We want to find the biaxial strain in the (11-20) plane at which LaCuO2 (R-3m) has a volume per atom of 17.5 Å³, with a tolerance of 0.1 Å³. To do this, we run PET-MAD-S 1.6+D3(BJ) calculations in UPET at several settings. Keep in mind that the search is limited to the settings -3, -1.5, 0, +1.5 and +3 %, because runs can only be carried out at these.

We begin at +3 % and obtain 18.3 Å³. The result so far is too high. Since stretching a crystal usually gives it more volume, the next setting should lie on the side that corrects this, so we ran +1.5 %, which gave 18.1 Å³. The last two runs define a straight line, and it meets the target at about -3.0 %. Since -3 % is the nearest setting we can use, we run there and find 17.2 Å³. Assuming the result changes linearly through the last two runs, the target lies at about -1.5 %. Using the nearest possible setting, -1.5 %, we obtain 17.5 Å³. This meets the target within the tolerance, and the search stops here. All together, four runs were made.

The table below lists every run described above, in the order in which it was made.

| strain (%) | volume per atom (Å³) |
|---|---|
| 3 | 18.3 |
| 1.5 | 18.1 |
| -3 | 17.2 |
| -1.5 | 17.5 |